This section looks for a formation energy of −0.89 eV/atom, within 0.10 eV/atom, among 11 crystals of space group Pmm2. We compute the formation energy of each candidate separately, with LDA in SIESTA 5.4.2. The mean atomic mass of each candidate is already known. The table lists it.

| candidate | mean atomic mass (u) |
|---|---|
| Ca2In2O5 | 43.3 |
| V2WMoS8 | 53.2 |
| WMoN2 | 77.0 |
| Ta2O5 | 63.1 |
| WMoSn2S8 | 64.5 |
| Ba2TiRuO6 | 52.0 |
| BaZr2SnO6 | 53.4 |
| ZrVSiGe | 60.7 |
| Sr2SnPbO6 | 59.7 |
| TaNb3As2N2 | 79.7 |
| ScNbBr2N2 | 54.3 |

Among crystals of space group Pmm2, earlier results link a higher mean atomic mass to a higher formation energy in most cases. This guides the search. The first candidate is Ba2TiRuO6. Its formation energy comes out at −3.01 eV/atom. The result is too low. We turn to a higher mean atomic mass and choose WMoN2 (77.0 u). It yields −0.86 eV/atom. This crystal meets the target of −0.89 eV/atom. No more candidates need testing.